Which biaxial strain in the (010) plane puts the in-plane stress of Cs2HgS2 (Pbam) at -0.32 GPa, allowing 0.06 GPa either way? Runs with PBEsol in VASP provide the answer. The calculations could be run only at -2.4, -1.2, +1.2 and +2.4 %.

We start at +2.4 %. The result is 0.56 GPa.

The result is too high. Basic physics says that more stretching needs more tensile stress. This makes -1.2 % the sensible next setting. It returns -0.31 GPa. This result is close enough to the target of -0.32 GPa. The search is over after two runs.